**Searching crystals that contain nitrogen for a target elastic constant C12**

I look for an elastic constant C12 of 174.2 GPa, within 7.0 GPa, among 11 crystals that contain nitrogen. Each candidate is calculated separately with r2SCAN in the unnamed code.

The volume per atom of every candidate is already known from earlier calculations. I list them here.

| candidate | volume per atom (Å³) |
|---|---|
| ZrHf2NbN4 (I-4m2) | 11.51 |
| La3YN (Pm-3m) | 28.78 |
| Zr2TaNbN4 (P-6m2) | 11.26 |
| NbN (WC type) | 10.86 |
| Y3GaN4 (P-43m) | 16.38 |
| Hf2SN2 (P6_3/mmc) | 14.20 |
| Mg6Zn2BN (P4/mmm) | 17.00 |
| Y2Sc5AlN8 (P4/mmm) | 11.94 |
| TaW2N3 (P-62m) | 10.37 |
| Nb4C3N (Pm-3m) | 11.12 |
| Mo2AsN (P-6m2) | 12.87 |

My choice follows earlier results for crystals that contain nitrogen, in which the elastic constant C12 is mostly lower where the volume per atom is larger.

Mo2AsN comes first. It gives 133.8 GPa. Below target. The next choice is TaW2N3, with a smaller volume per atom of 10.37 Å³, giving 207.0 GPa. A straight line through the last two results puts the target at a volume per atom of about 11.49 Å³. Of those left, ZrHf2NbN4 comes nearest, at 11.51 Å³. It gives 119.9 GPa. The last two results, joined by a straight line, point to a volume per atom of about 10.80 Å³. I pick NbN, at 10.86 Å³, and get 218.0 GPa. The result is above the target, so the next pick has a larger volume per atom. That is Zr2TaNbN4, with 11.26 Å³, and it gives 178.2 GPa. This crystal meets the target. Done after five runs.